# Adjusting biaxial strain in the (001) plane to reach a chosen volume per atom in Cs2LiLaCl6 (P4/mmm)

For Cs2LiLaCl6 (P4/mmm), the volume per atom depends on the biaxial strain in the (001) plane. Runs with PBE in GPAW find the biaxial strain in the (001) plane that gives 31.01 Å³, within 0.07 Å³. The choice of setting is limited to -3, -2, -1 and 0 %.

The search starts at 0 %. The result is 32.41 Å³.

The value so far is too high. Since stretching a crystal usually gives it more volume, the next setting is -1 %. It gives 31.92 Å³.

The last two runs define a straight line. It meets the target near -2.9 %. The closest setting is -3 %, which gives 30.96 Å³.

This matches 31.01 Å³ within the tolerance. The search stops after three runs.